Calculations with mBJ in VASP search 11 crystals that contain beryllium for an effective electron mass of 0.703 mₑ, within 0.020 mₑ. One candidate is calculated at a time. The calculations used structures relaxed beforehand with PBEsol.

For each candidate, the minimum direct gap was calculated earlier. These values appear below.

```
candidate,structure,minimum direct gap (eV)
BeTe,zinc blende,4.2
ZnBeTeSe,P3m1,2.6
BeCdF4,Cmmm,7.6
LiBeP,P4/nmm,2.2
BeSnO2,I-42d,1.3
MgBeSe2,P3m1,3.8
ZnBeO2,I-42d,4.6
RbBe2BO3F2,R32,9.9
ZnBe3Se2S2,P3m1,4.5
KBe2BO3F2,R32,10.1
BeCd2Se3,I-4m2,2.3
```

Earlier results for crystals that contain beryllium show that those with a larger minimum direct gap mostly have a larger effective electron mass. This trend guided the choice of candidates.

RbBe2BO3F2 is calculated first. Its effective electron mass comes out as 0.648 mₑ.

This falls short of the target. KBe2BO3F2 is chosen next, since its minimum direct gap of 10.1 eV is larger. The result is 0.685 mₑ.

This is the crystal that was looked for. No further crystals were checked.